Among 10 crystals that contain gallium, I looked for one with a formation energy of -1.780 eV/atom within 0.090 eV/atom, calculating the formation energy with SevenNet-0+D3(BJ) in SevenNet for one candidate at a time. From earlier calculations, I compiled the volume per atom of all candidates, as listed below.

| candidate | structure | volume per atom (Å³) |
|---|---|---|
| GaIn3O6 | R3 | 12.2 |
| LiLa4GaO8 | C2/m | 13.4 |
| GaIn4P5 | R3m | 24.4 |
| Ca3Ga2Cl2O5 | I4/mmm | 14.0 |
| GaAlN2 | P4/mmm | 8.8 |
| Ga7InSe7S | P3m1 | 25.0 |
| GaIn4Sb3As2 | Cm | 30.9 |
| Ga2In2SbAs3 | R3m | 27.1 |
| AlGa3In2As6 | P3m1 | 24.7 |
| ScGaCu2O4 | C2/m | 12.0 |

Within crystals that contain gallium, earlier calculations show that the formation energy mostly rises together with the volume per atom, such that a larger volume per atom means a higher formation energy. The search followed this trend. The first candidate was ScGaCu2O4, for which I obtained a formation energy of -1.877 eV/atom. This is too low, so I turned to a crystal with a larger volume per atom: GaIn3O6, whose volume per atom is 12.2 Å³. It gave -1.722 eV/atom. The crystal thus meets the criterion, and the search was complete after two runs.